**Finding the biaxial strain in the (010) plane at which AlGaCd3SnO8 (Cm) reaches a chosen band gap**

In this exercise we ask at which biaxial strain in the (010) plane the band gap of AlGaCd3SnO8 (Cm) reaches 0.58 eV, within 0.01 eV. We answer the question with PBE calculations in SIESTA. Only -2, -1, 0, +1 and +2 % are available as settings for the runs, and any answer must be chosen from among them.

Our first run is at 0 %, and it comes out at 0.54 eV. Because the result is too low and a single run says nothing about the direction, we add a run at -2 %. The result is 0.64 eV.

A linear estimate from the last two runs puts the target at roughly -0.8 %. The nearest setting available is -1 %, which gives 0.60 eV. No available setting meets the target of 0.58 eV. It lies between the results for the neighbouring settings -1 % and 0 %, yet both miss it by more than the tolerance allows. Of these, -1 % comes closest with 0.60 eV, while linear interpolation between them places the target at roughly -0.7 %.

The following table gathers the runs just described, keeping the order in which they were done.

```
strain (%)  band gap (eV)
0                    0.54
-2                   0.64
-1                   0.60
```